In-plane stress of Zr2N2O (P2_1/m) as a function of biaxial strain in the (001) plane

For Zr2N2O (P2_1/m), we look for the biaxial strain in the (001) plane at which the in-plane stress equals 7.943 GPa within a tolerance of 1.000 GPa. The answer is found by running PBE calculations in the unnamed code at several settings. Runs can be carried out at -3, -1.5, +1.5 and +3 % and at no other settings.

Starting at -1.5 %, the value obtained is -6.046 GPa. The result up to here was too low. Given that more stretching needs more tensile stress, the appropriate next setting was +3 %, and it gave 10.846 GPa. Because the values at -1.5 % and +3 % lie on either side of the target, the next point is chosen at +1.5 %, between them. It gives 5.673 GPa. No setting met the tolerance. +1.5 % and +3 % are neighbouring settings whose results lie on either side of the target of 7.943 GPa, but neither comes close enough. The closer of the two is +1.5 %, with 5.673 GPa, and a straight line between the two results reaches the target at about +2.2 %.